Which of these 11 crystals of space group R-3m has a volume per atom of 14.74 Å³, within 0.20 Å³? We find out by running PET-OMat-S in UPET on one candidate at a time.

Here is the mean atomic mass for all the candidates, known before we begin:

| candidate | mean atomic mass (u) |
|---|---|
| Sc3In2N5 | 43 |
| In2Ni3 | 81 |
| NaSn2As2 | 82 |
| CuBiF4 | 58 |
| Li2ScTiRh4 | 65 |
| ZrGeN2 | 48 |
| NbNi | 76 |
| AlCu2Ag | 65 |
| Hf2Nb3N5 | 71 |
| Mn2GaAg4Si | 80 |
| LiInO2 | 38 |

Here the mean atomic mass helps us. For crystals of space group R-3m, earlier results show that a higher mean atomic mass mostly means a larger volume per atom, so we pick candidates accordingly.

1. The first candidate is Li2ScTiRh4, which gives 14.18 Å³.
2. The result is below the target, so we go for a higher mean atomic mass. With Hf2Nb3N5, at 71 u, we get 11.31 Å³.
3. The rule of thumb fails for Hf2Nb3N5, whose result moves away from the target. We note that mean atomic mass isn't all that counts and keep going. Since we're below the target, we try NaSn2As2, with its higher mean atomic mass of 82 u. It gives 26.88 Å³.
4. A straight line through the last two results aims at a mean atomic mass near 73 u. So we run NbNi, whose mean atomic mass of 76 u is the closest left, and get 14.91 Å³.

That matches what we want, so this crystal is our answer.